I search for the strain along [0001] under uniaxial stress that brings the minimum direct gap of BaTiO3 (R3m) to 3.919 eV ± 0.030 eV, calculating with HSE06 in VASP. The crystal structures were relaxed beforehand with PBEsol. Available settings: -3, -1.5, 0, +1.5 and +3 %. Calculations at other settings are not possible.

At 0 %, the result is 4.016 eV.

The value is above the target. To find the direction, I run a second point at −1.5 %, which gives 3.854 eV. I found no setting that works. The target of 3.919 eV lies between the results for −1.5 % and 0 %, which are neighbours in the list, yet both miss the tolerance. Closest: −1.5 %, with 3.854 eV. Linear interpolation puts the target near −0.9 %.